Using PBE+D3 in PySCF 2.15.1, we searched for the pressure that brings the minimum direct gap of AlP (zinc blende) to 3.560 eV, with a tolerance of 0.020 eV. Before these calculations, the crystal structures had been relaxed with PBEsol. Our runs are restricted to 0, 1.5, 3 and 6 GPa, which means any answer must come from among these points.

The first run, at 0 GPa, gave 3.269 eV. Since the first result was too low and had come from a setting at the edge of the range, every remaining candidate lay on a single side of it. The search moved to 1.5 GPa, and this run gave 3.413 eV.

Drawing a straight line through the two most recent results puts the target near 3.0 GPa. We therefore chose 3 GPa, which is as close as the settings allow, and found 3.549 eV. The result matches the target of 3.560 eV within the tolerance, and with three runs made the search was finished.